## Finding the thickness of a film with (010) faces that gives MgZnCd2S4 (Cm) the wanted electron affinity

For MgZnCd2S4 (Cm), I want to know at which thickness of a film with (010) faces the electron affinity equals 3.81 eV to within 0.01 eV. I run SIESTA 5.4.2 with PBEsol+D3 at a series of settings to find out. For the structures I used geometries previously relaxed with PBEsol. I can only run calculations at the following settings: 4, 6, 8 and 10 Å.

At 8 Å I get 3.78 eV.

That is too low, but from one run I cannot yet say which way the setting should change. A second run at 6 Å gives 3.54 eV.

The last step went the wrong way, so I went to 10 Å on the other side. It gives 3.81 eV.

This is within the tolerance, so I stopped the search after three runs.